Goal: one of 12 crystals that contain lithium with a bulk modulus of 33.4 GPa, within 4.0 GPa. Candidates are calculated singly with PET-OMat-S in UPET.

The mean nearest-neighbour distance of each candidate is known from earlier calculations and is listed below.

| candidate | mean nearest-neighbour distance (Å) |
|---|---|
| Li3InCo2O6 (C2/m) | 1.99 |
| LiAg3Pt2H4 (C2) | 1.83 |
| LiNbO3 (R3c) | 1.94 |
| Li2ZrTi (Imma) | 2.92 |
| Li2CdAg (F-43m) | 2.86 |
| Li4Cr3NiO8 (R-3m) | 2.05 |
| LiGaS2 (I-42d) | 2.34 |
| Li3Sc (Cu3Au type) | 3.11 |
| LiGaSe2 (I-42d) | 2.48 |
| KLiSnN2 (P-4m2) | 2.27 |
| Li2MnSn (Heusler) | 2.79 |
| Li2TaCo3O8 (R-3m) | 1.93 |

Earlier results for crystals that contain lithium show that those with a larger mean nearest-neighbour distance mostly have a smaller value of bulk modulus. I use this to choose the next candidate. I start with KLiSnN2, which gives 52.0 GPa. Too high, so I move to a larger mean nearest-neighbour distance and pick LiGaSe2 (2.48 Å). The result is 35.5 GPa. With this crystal the search is complete after two runs.